Which biaxial strain in the (0001) plane gives Cd3Se2S (R3) the volume per atom we want?

Calculations with r2SCAN, run in VASP, are used here to find the biaxial strain in the (0001) plane that brings the volume per atom of Cd3Se2S (R3) to 28.3 Å³ within 0.1 Å³. Here the choice is restricted: a run can be set up at 0, +1, +2 and +3 %, but nowhere else.

The search opens at 0 %, with a result of 27.7 Å³.

The result so far is too low, and physics points the way: stretching a crystal usually gives it more volume. Moving accordingly to +2 % gives 28.3 Å³. That is within the tolerance, so the search ends after two runs.